Calculations with PBE in CP2K, one candidate at a time, are used to find which of 11 crystals that contain lead has a formation energy of -2.50 eV/atom, allowing 0.10 eV/atom. The table below gathers the mean nearest-neighbour distance of each candidate, taken from earlier calculations.

| candidate | mean nearest-neighbour distance (Å) |
|---|---|
| Sr3Zr2PbO9 (P4/mmm) | 2.2743 |
| WPb2 (P6_422) | 2.9925 |
| HfTiPb2O6 (I4mm) | 2.0737 |
| In3Ag3PbSb (Pm) | 2.8899 |
| Ge2PbSe3 (P-3m1) | 2.8958 |
| NbPbO3 (cubic perovskite) | 2.2201 |
| Ca2HfPbO6 (I4/m) | 2.1570 |
| HfTaPb2O6 (P4/mmm) | 2.2000 |
| BaRuSnPbO6 (I-4) | 2.1755 |
| ZrPtPb3O7 (I4mm) | 2.1723 |
| SnPbTeS (Pmmn) | 3.0123 |

In earlier calculations on crystals that contain lead, a larger mean nearest-neighbour distance has mostly been accompanied by a higher formation energy, which gives the search a sensible direction.

First in line is In3Ag3PbSb, with a calculated formation energy of 0.04 eV/atom.

Since the value is above the target, the search moves to a crystal with a smaller mean nearest-neighbour distance, namely HfTiPb2O6 (2.0737 Å), which gives -2.45 eV/atom.

This result is close enough to the target of -2.50 eV/atom, which makes this crystal the one sought.